The question is which of 10 carbon-doped crystals has a substitution energy of 3.759 eV, within 0.090 eV. The substitution energy is calculated for one candidate at a time with PBEsol in Quantum ESPRESSO. The change in volume per atom of each candidate is known from earlier calculations and is listed in the following table.

| candidate | crystal structure | defect | change in volume (%) |
|---|---|---|---|
| ZrHfTiN3 | Imm2 | C-doped, cell of 30 atoms | 0.527 |
| Ti2Pb2P3F3 | Pmmm | C-doped, cell of 30 atoms | −1.985 |
| HfTiN2 | P4/mmm | C-doped, cell of 32 atoms | 0.423 |
| Si2N2O | Cmc2_1 | C-doped, cell of 30 atoms | 1.437 |
| VB2 | P6/mmm | C-doped, cell of 24 atoms | −0.588 |
| Ca3BN3 | P4/mmm | C-doped, cell of 28 atoms | −0.034 |
| ZrN | rock salt | C-doped, cell of 32 atoms | 0.491 |
| Ti2N | P4_2/mnm | C-doped, cell of 24 atoms | 0.772 |
| Ba3NaN | P6_3/mmc | C-doped, cell of 30 atoms | 0.769 |
| ScN | rock salt | C-doped, cell of 32 atoms | 0.730 |

In earlier results for carbon-doped crystals, the change in volume per atom and the substitution energy mostly rise together, a larger change in volume per atom corresponding to a higher substitution energy. This trend directs the search.

Starting with C-doped ZrN, one obtains 1.717 eV. The value lies below the target. Choosing a larger change in volume per atom, the next candidate is C-doped Si2N2O at 1.437 %, giving 3.965 eV. Too high a result calls for a smaller change in volume per atom. The candidate C-doped Ti2N, at 0.772 %, gives 2.229 eV. The three runs made did not yield the wanted crystal. Its change in volume per atom is expected to lie between 0.772 % and 1.437 %, an estimate based on the results so far and on the rule that directed the search. Every untried candidate lies outside this interval. The closest value obtained was 3.965 eV, for C-doped Si2N2O.